For RbOs2O6 (Fd-3m), the aim is to find the strain along [001] under uniaxial stress at which the volume per atom comes to 14.24 Å³ within 0.02 Å³. Calculations with PET-MAD-S 1.6, carried out in UPET 0.3.1, settle the matter. The search is confined to the settings -3, -1.5, 0, +1.5 and +3 %, since these are the only ones at which a run can be made.

The search opens with a run at 0 %, which gives 14.34 Å³. It is known that stretching a crystal usually gives it more volume. With the current value too high, this fixes the side on which the search must continue, and the run with −3 % returned 14.16 Å³. Drawing a straight line through the last two points, one expects the target near −1.7 %. The run at −1.5 %, the nearest setting to this, yields 14.24 Å³. The run at −1.5 % gives 14.24 Å³, which lies within the tolerance, so −1.5 % is the answer.